The task is to find the biaxial strain in the (001) plane at which SnSiO4 (Cmmm) has a volume per atom of 9.900 Å³, to within 0.020 Å³. The calculations use rigid-ion Morse in LAMMPS 22 Jul 2025. The choice of settings is limited to -1.5, -0.75, 0, +0.75 and +1.5 %.

We start at 0 % and obtain 10.080 Å³. It is known that stretching a crystal usually gives it more volume. The value so far is too high, so the next run uses −1.5 %, with a result of 9.896 Å³.

The result lies within the tolerance, and the target of 9.900 Å³ is met after two runs. Between the runs, the value of 9.900 Å³ itself is reached at roughly −1.467 %.